One candidate at a time, calculations with r2SCAN in VASP determine the volume per atom until one of 14 crystals that contain chlorine gives 35.0 Å³ within 0.7 Å³. The table below gives the known mean atomic mass for all candidates.

```
candidate,structure,mean atomic mass (u)
CsRbPdBr5Cl,Imm2,84.42
K3PCl6,Fm-3m,36.10
LiGaNiCl6,P-31c,38.67
Cs2PdCl6,Fm-3m,64.99
Al2Cl5F,I4/mmm,31.28
Rb2SeCl6,Fm-3m,51.40
Cs2SnI4Cl2,I4/mmm,107.00
LaCN2Cl,P2_1/m,42.88
Na6MnCl8,Fm-3m,31.77
YCl3,ReO3 type,48.81
Cs2SnBr4Cl2,I4/mmm,86.12
LuYCl6,Fm-3m,59.57
Ca2SnPCl3,P4/mmm,48.03
NaAgCl2,P4/nmm,50.44
```

Among crystals that contain chlorine, a higher mean atomic mass mostly goes with a larger volume per atom, according to earlier results. The search uses this to choose candidates.

1. The first candidate is Ca2SnPCl3. Its volume per atom is 27.0 Å³.
2. The result falls short of the target. The search moves to a higher mean atomic mass and takes Cs2PdCl6 (64.99 u), which gives 30.4 Å³.
3. By a linear estimate, the target corresponds to a mean atomic mass of about 87.94 u. Of the candidates left, Cs2SnBr4Cl2 with 86.12 u comes closest and returns 35.2 Å³.

This matches the target of 35.0 Å³, and the search ends after three runs.